At which shear strain between [100] and [010] does the mean nearest-neighbour distance of Al4NiCuRhRu (Pmm2) come to 2.5295 Å, within 0.0006 Å? Calculations with r2SCAN in VASP 6.6.1 are used to answer this. Calculations are available only at the following settings: 0, +0.75, +1.5 and +2.25 %.

Starting at +0.75 %, the result is 2.5276 Å. The value is too low. As a single run gives no direction, a second is made at +2.25 %, giving 2.5184 Å.

The change was in the wrong direction. Going to the other side, to 0 %, gives 2.5299 Å. This value is acceptable, being within the tolerance, and the search concludes with three runs in all. Interpolated between the runs, the setting for exactly 2.5295 Å is about +0.130 %.